Using LAMMPS 22 Jul 2025 with EAM, we screen 8 films that contain gold one by one for a surface energy of 1.13 J/m² within 0.02 J/m².

Previously calculated mean nearest-neighbour distances of the candidates are given below.

| candidate | crystal structure | film | mean nearest-neighbour distance (Å) |
|---|---|---|---|
| Au8Pt(001) | I4/mmm | 4.1 Å | 2.688 |
| Ag3Au(0001) | P6_3/mmc | 7.0 Å | 2.830 |
| Ag3Au2(0001) | R-3m | 11.8 Å | 2.851 |
| Ag2Au3(001) | Immm | 7.2 Å | 2.787 |
| AuPt3(001) | C2/c | 6.9 Å | 2.752 |
| TiAg2Au(110) | P4/mmm | 4.8 Å | 2.788 |
| Cu3Au2(001) | C2/m | 5.6 Å | 2.530 |
| Au3Pd2(100) | C2/m | 8.1 Å | 2.727 |

For films that contain gold, earlier results link a larger mean nearest-neighbour distance mostly to a lower surface energy. This guides the selection.

First, Ag3Au2(0001) is calculated: 0.78 J/m².

The value is too low. Au8Pt(001), with a smaller mean nearest-neighbour distance (2.688 Å), gives 1.12 J/m².

With this result, the crystal matching 1.13 J/m² is found.